Which of 9 crystals that contain aluminium has a minimum direct gap of 6.1 eV, within 0.1 eV? To find out, the minimum direct gap was calculated for one candidate after another with PBEsol+D3(BJ) in GPAW. Earlier calculations give the volume per atom for every candidate, as shown in the following table.

| candidate | volume per atom (Å³) |
|---|---|
| Al3Sb2As (I-4m2) | 26.2 |
| AlGa5P6 (C222) | 20.1 |
| GaAlSb2 (P-4m2) | 27.9 |
| AlGa2As3 (I-4m2) | 22.4 |
| Al2AsP (Pmn2_1) | 21.2 |
| AlHO2 (Pmn2_1) | 6.9 |
| Al3AsP2 (I-4m2) | 20.8 |
| Al2O3 (R3m) | 9.1 |
| GaAlAs2 (Pmc2_1) | 22.4 |

The choice of candidates was guided by earlier results for crystals that contain aluminium, in which a larger volume per atom is mostly accompanied by a smaller minimum direct gap.

1. The search started with AlGa5P6, giving a minimum direct gap of 1.5 eV.
2. As this is too low, a crystal with a smaller volume per atom was needed, and AlHO2, at 6.9 Å³, gives 6.1 eV.

The result is within the tolerance of the target, which means this is the crystal being looked for. The search took two runs.